Finding the strain along [010] under uniaxial stress at which TiTa3C4 (Pmmm) reaches a target volume per atom

The question is at which strain along [010] under uniaxial stress the volume per atom of TiTa3C4 (Pmmm) reaches 10.42 Å³, within 0.02 Å³. This can be answered with calculations using LDA in SIESTA 5.4.2. Of all the settings one might want, only -1.5, 0, +1.5 and +3 % can actually be computed.

A first run at 0 % comes out at 10.53 Å³.
Here it helps to recall that stretching a crystal usually gives it more volume. The value is currently too high, so the next run uses -1.5 % and gives 10.41 Å³.
That counts as a match for the target, and the search is finished after two runs.
Interpolated between the calculated points, the setting for exactly 10.42 Å³ is roughly -1.38 %.